The thickness of a film with (10-10) faces is sought at which RuMoP (P-62m) has a mean nearest-neighbour distance of 2.3568 Å, within 0.0020 Å, using calculations with PET-OMat-S in UPET 0.3.1. Runs could be performed at 5.2, 10.5, 15.7 and 21 Å and at no other settings.

A first calculation at 15.7 Å gives 2.3516 Å.

This is too low, and a single run does not show which way to go, so a second run is made at 21 Å. It gives 2.3505 Å.

The direction was wrong, so 10.5 Å, on the other side, is tried next. It gives 2.3559 Å.

The result meets the target of 2.3568 Å within the tolerance, so the search stops here.

The runs described above are listed below in the order in which they were made.

```
thickness (Å)  mean nearest-neighbour distance (Å)
15.7                                        2.3516
21                                          2.3505
10.5                                        2.3559
```